The task is to pick, from 14 crystals of four elements, one with a formation energy of −0.6017 eV/atom, allowing 0.1000 eV/atom either way. The formation energy of each candidate is calculated with PBEsol in VASP 6.6.1, one at a time. Before starting, it helps to look at the mean nearest-neighbour distance of the candidates, which earlier calculations have already provided.

\begin{tabular}{lrr}
\hline
candidate & structure & mean nearest-neighbour distance (Å) \\
\hline
La3Y3Nb2O14 & Pm & 2.10 \\
Ta2VCN2 & Pm & 2.06 \\
MnFeNi3Pd3 & Pmmm & 2.54 \\
Nb3V2CN4 & Amm2 & 2.14 \\
Be3Cd3SeS5 & P3m1 & 2.23 \\
Ge4SnTe2Se3 & R3m & 2.78 \\
CaCdAsI & P-6m2 & 2.90 \\
CdSn2Pb2Te5 & P4mm & 3.07 \\
SrTaNO2 & P4mm & 2.10 \\
Ca2NiPtO6 & P-3m1 & 2.00 \\
FeCo2Ni4Au & Pmm2 & 2.47 \\
LaMg2TaN4 & I-4m2 & 2.18 \\
GaCd2AgO4 & Ama2 & 1.99 \\
AlGa2AsN4 & P-42m & 1.95 \\
\hline
\end{tabular}

Among crystals of four elements, earlier results show that the formation energy is mostly higher when the mean nearest-neighbour distance is larger. This guided which candidate we tried.

Our first choice is Nb3V2CN4, with a calculated formation energy of −1.1009 eV/atom. Since we are below the target, we look for a larger mean nearest-neighbour distance. For Be3Cd3SeS5 it is 2.23 Å, and the result is −0.7002 eV/atom. That matches the target of −0.6017 eV/atom, and so this crystal is the one sought. The search took two runs in total.